Here we search 13 sheets that contain selenium for a minimum direct gap of 0.520 eV. The tolerance is 0.060 eV. We calculate one candidate after the other with rVV10 in the unnamed plane-wave code. Earlier calculations give the mean nearest-neighbour distance of each candidate. Here they are.

```json
[
  {"candidate": "In2SeS", "form": "4 layers", "mean nearest-neighbour distance (Å)": 2.6337},
  {"candidate": "SbSe2", "form": "4 layers", "mean nearest-neighbour distance (Å)": 2.5759},
  {"candidate": "CdSnSeS", "form": "3 layers", "mean nearest-neighbour distance (Å)": 2.6410},
  {"candidate": "Sc2Ge2Se5", "form": "single layer", "mean nearest-neighbour distance (Å)": 2.7551},
  {"candidate": "Pt2Sn2Se5S3", "form": "single layer", "mean nearest-neighbour distance (Å)": 2.5410},
  {"candidate": "Th2SeS5", "form": "single layer", "mean nearest-neighbour distance (Å)": 2.5443},
  {"candidate": "ScSiSe3", "form": "2 layers", "mean nearest-neighbour distance (Å)": 2.4022},
  {"candidate": "HfSe2", "form": "4 layers", "mean nearest-neighbour distance (Å)": 2.7062},
  {"candidate": "BiSbTeSe2", "form": "parallel, Se over Bi", "mean nearest-neighbour distance (Å)": 2.9556},
  {"candidate": "HfIn2Se3", "form": "single layer", "mean nearest-neighbour distance (Å)": 2.7941},
  {"candidate": "Ge2Sb4Te7Se", "form": "single layer", "mean nearest-neighbour distance (Å)": 2.9905},
  {"candidate": "W2Mo3Se7S3", "form": "2 layers", "mean nearest-neighbour distance (Å)": 2.5045},
  {"candidate": "MgPSe3", "form": "2 layers", "mean nearest-neighbour distance (Å)": 2.3443}
]
```

Earlier results for sheets that contain selenium link the two properties the opposite way: a larger mean nearest-neighbour distance mostly comes with a smaller minimum direct gap. This holds for sheets that contain selenium, and we use it to guide the choice.

Our first calculation is for W2Mo3Se7S3. It gives 1.297 eV.

The result is too high. We move to a larger mean nearest-neighbour distance and take HfIn2Se3 (2.7941 Å). It gives 0.627 eV.

That is too high. So next we pick a crystal with a larger mean nearest-neighbour distance: BiSbTeSe2, at 2.9556 Å. It gives 0.641 eV.

This is further from the target than before, even though BiSbTeSe2 was chosen by the rule of thumb. Clearly the mean nearest-neighbour distance is not the only thing that matters. We keep going. We are above the target. So we look for a larger mean nearest-neighbour distance. Ge2Sb4Te7Se, at 2.9905 Å, gives 0.484 eV.

That is close enough to 0.520 eV. This crystal is the one we wanted.